Which of 12 crystals of three elements has a volume per atom of 29.5 Å³, within 0.5 Å³? The volume per atom is calculated with MACE-MPA-0 in MACE, one candidate at a time. The mean atomic mass of each candidate is already known and listed below.

```
candidate     structure  mean atomic mass (u)
Co3RuSi8          Pm-3m                 41.88
MnAgF4            P-43m                 39.80
GaCuS2         P6_3/mmc                 49.35
BaPdO2           P4/mmm                 68.94
Pb4Se3S           Pm-3m                137.22
GdScSi4           I-4m2                 52.42
GeSnO4           I4_1/a                 42.56
SrSnO3             P3m1                 50.87
Lu2Zr2O7          Fd-3m                 58.58
LiAgTe     half-Heusler                 80.80
Zr4CoHg            I422                104.07
In2AsP           P4/mmm                 83.88
```

Earlier results for crystals of three elements show that those with a higher mean atomic mass mostly have a larger volume per atom. This guides the choice of candidates. For LiAgTe, the first candidate, the volume per atom comes out at 24.3 Å³. The result falls short of the target. Moving to a higher mean atomic mass, we take Zr4CoHg (104.07 u), which gives 20.5 Å³. The result for Zr4CoHg moved away from the target, against the rule of thumb, so the mean atomic mass is not all that counts. The search continues. Since the value is below the target, the next candidate has a higher mean atomic mass: Pb4Se3S at 137.22 u, giving 29.5 Å³. This value matches the target of 29.5 Å³ within the tolerance, so the search ends with this crystal.